## Finding the strain along [001] under uniaxial stress at which HfNbCr2Mo4 (P4/mmm) reaches a target volume per atom

To find the strain along [001] under uniaxial stress that brings the volume per atom of HfNbCr2Mo4 (P4/mmm) to 15.54 Å³ (tolerance 0.01 Å³), we ran a series of PET-OMat-S calculations in UPET. Within this study, runs can be made at -1, 0, +1 and +2 % and at no other setting.

A first calculation at -1 % results in 15.48 Å³. At this stage the result was too low. It is known that stretching a crystal usually gives it more volume, so +1 % was chosen next, giving 15.61 Å³.

At 0 %, the setting closest to the linear estimate of -0.1 %, the result is 15.54 Å³. No further settings were tried, as this value falls within the tolerance. The search thus required three runs.

Below, each run discussed in this section is listed in the sequence in which it was made.

| strain (%) | volume per atom (Å³) |
|---|---|
| -1 | 15.48 |
| 1 | 15.61 |
| 0 | 15.54 |